Which of 14 crystals that contain lead has a formation energy of -0.458 eV/atom? A deviation of up to 0.100 eV/atom is accepted. The formation energy is computed with optB88-vdW in SIESTA, for one crystal after another. For all candidates, the mean atomic mass is known in advance. It is listed in the following table.

| candidate | structure | mean atomic mass (u) |
|---|---|---|
| AlCu6Pb | Pmm2 | 76.9 |
| Pb2SeSO6 | Pm | 62.1 |
| ZrPbCl6 | Pmma | 63.9 |
| SrYPb6 | Fm-3m | 177.5 |
| PbTe | NiAs type | 167.4 |
| Ba2TiPbO6 | P4mm | 62.6 |
| HfTiPb2O6 | Pmm2 | 73.7 |
| CaRu2PbO6 | I-42m | 54.5 |
| PbI2 | R-3m | 153.7 |
| CaGeSnPb5O2 | Amm2 | 129.9 |
| Li2PbAsN | P4/mmm | 62.0 |
| Ti2PbCN2 | P3m1 | 57.2 |
| CaTi2PbO6 | P4mm | 43.9 |
| Y2TiPbO6 | R32 | 52.9 |

The choice of candidates is guided by earlier results for crystals that contain lead. In these, the formation energy is mostly higher when the mean atomic mass is higher.

1. HfTiPb2O6 is calculated first. It gives -2.773 eV/atom.
2. The value falls short of the target. A crystal with a higher mean atomic mass is chosen next: PbTe, at 167.4 u. It gives -0.408 eV/atom.

The target of -0.458 eV/atom is met by this crystal. The search stops after two runs.